### Finding the biaxial strain in the (010) plane that gives BaSrHN (Cm) a target in-plane stress

The target here is an in-plane stress of -1.5 GPa for BaSrHN (Cm), accepted within 0.1 GPa. Runs at different values of the biaxial strain in the (010) plane are calculated with r2SCAN in VASP until one meets it. The set of settings for which runs can be carried out is fixed to -2, -1, +1 and +2 %.

A first run is made at -1 %. It gives -0.8 GPa. The current result is too high. Since more stretching needs more tensile stress, the next setting is chosen on the side that corrects this, which is -2 %. It gives -1.5 GPa. That is close enough to the target of -1.5 GPa, and the search stops after two runs.